### Share of Sb replaced by Bi as a control parameter for the mean nearest-neighbour distance of Li3Sb (Fm-3m)

At which share of Sb replaced by Bi does the mean nearest-neighbour distance of Li3Sb (Fm-3m) reach 2.8162 Å, within 0.0020 Å? This section answers the question with PBEsol calculations in VASP. Calculations are available only at 0, 33.3, 66.7 and 100 %.

Beginning at 66.7 %, the calculation returns 2.8341 Å. A value above the target after one run leaves the direction open, so the next run is placed at 0 %. The result is 2.8107 Å.

Since the results at 0 % and 66.7 % bracket the target, 33.3 % is chosen next. The value there is 2.8167 Å. This lies within the tolerance, and the search ends after three runs. Interpolation between the runs places the exact value of 2.8162 Å at about 30.5 %.